The question addressed here is what biaxial strain in the (0001) plane gives Ni5Ru3Si2Ge2 (P3m1) a mean nearest-neighbour distance of 2.389 Å, allowing a deviation of 0.001 Å. It is answered by calculations with PBEsol in Quantum ESPRESSO 7.5. Runs can be carried out at -0.8, 0, +0.8 and +1.6 % and at no other settings.

A first calculation at 0 % gives a value of 2.398 Å.

The result up to this point is too high. Given that stretching a crystal usually moves its atoms apart, the setting -0.8 % is taken next, and it gives 2.389 Å.

This agrees with the target of 2.389 Å within the tolerance, and the search ends after two runs.